Here is how I found the share of P replaced by Sb at which Na3P (I4/mmm) has a mean nearest-neighbour distance of 2.987 Å, to within 0.008 Å. All runs were done with PBEsol in VASP 6.6.1. I should add that I can only run the calculations at 0, 33.3, 66.7 and 100 % and at nothing in between.

At 100 %, the first calculation came out at 3.220 Å. With the first run at the very end of the range and its value too high, there was just one direction left to go. 33.3 % came next and gave 3.011 Å. Since the last step helped but did not go far enough, I pushed on to 0 %, where the result was 2.992 Å. Since this lies within the tolerance, the search was complete after three runs.